The question addressed here is at which strain along [010] under uniaxial stress the mean nearest-neighbour distance of Pd3P (Pnma) comes to 2.3089 Å within 0.0007 Å. Calculations with PET-OMAD-S in UPET 0.3.1 provide the answer. Calculations are available only at the settings -1.6, -0.8, 0, +0.8 and +1.6 %.

The first run, at 0 %, gives 2.3157 Å. As the value exceeds the target and the direction of change is not yet known, a further run at −0.8 % is made. It yields 2.3186 Å. The last two runs, joined by a straight line, point to roughly +1.88 %. At +1.6 %, the closest setting that can be used, the result is 2.3088 Å. With the result inside the tolerance, the search is complete after three runs.